Using PBE in VASP, we look for the pressure that brings the volume per atom of BAs (zinc blende) to 12.923 Å³, within 0.050 Å³. We're limited here, because the only settings available for a run are 0, 3, 6, 9 and 12 GPa.

First we try 3 GPa. That gives 13.666 Å³.
The value so far is too high, and since pressure lowers the volume per atom, the next setting to try is 9 GPa, which gives 13.150 Å³.
From the last two runs, a straight line suggests about 11.6 GPa. So 12 GPa is next, being the nearest we have, and it comes out at 12.925 Å³.
That is close enough, and with three runs made the search is finished.

To keep track of everything, the table below collects every run described above, in the order it was made.

```
pressure (GPa)  volume per atom (Å³)
3                             13.666
9                             13.150
12                            12.925
```